Target transverse speed of sound in crystals of space group Cm that contain oxygen

We search 11 crystals of space group Cm that contain oxygen for a transverse speed of sound of 2.26 km/s, within 0.07 km/s. One candidate is calculated at a time, with PBEsol in VASP.

For each candidate, the volume per atom is known from earlier calculations. The table shows these values.

```
candidate  volume per atom (Å³)
K2IBrO6                    16.9
Na4SiGeO6                  13.4
NbAl2SbO8                  11.8
ZrWMoO8                    16.6
Lu2NbAlO7                  14.1
NbIn2SbO8                  14.3
Cs2IBrO6                   19.6
ZrHfGe2O8                  12.6
MgGeO3                     10.8
KPH2SeO3                   14.7
Rb2IBrO6                   17.8
```

The search relies on a rule for crystals of space group Cm that contain oxygen. From earlier results, those with a larger volume per atom mostly show a lower transverse speed of sound.

1. The search begins with MgGeO3, which gives 3.59 km/s.
2. This is too high. So a crystal with a larger volume per atom is next: ZrWMoO8, with 16.6 Å³. It gives 2.12 km/s.
3. This falls short. The next candidate, KPH2SeO3, has a smaller volume per atom of 14.7 Å³. Its result is 2.27 km/s.

This crystal is the match. The search took three runs.